SiGeN2O (P2_1): setting the in-plane stress by adjusting the biaxial strain in the (001) plane

You wanted to know what biaxial strain in the (001) plane brings the in-plane stress of SiGeN2O (P2_1) to 5.78 GPa, give or take 0.60 GPa. I ran LDA calculations in VASP 6.6.1 to find out. I should mention that I'm limited to -2.4, -1.2, +1.2 and +2.4 %, and runs at any other setting aren't possible.

To begin with I did a run at −2.4 % and got −5.95 GPa. So far the value had come out too low. As more stretching needs more tensile stress, the sensible next step was +1.2 %, and that run gave 3.06 GPa. A straight line through the last two runs reaches the target at about +2.3 %. The nearest available setting is +2.4 %, which gave 6.03 GPa. That falls within the tolerance, so no further runs were needed.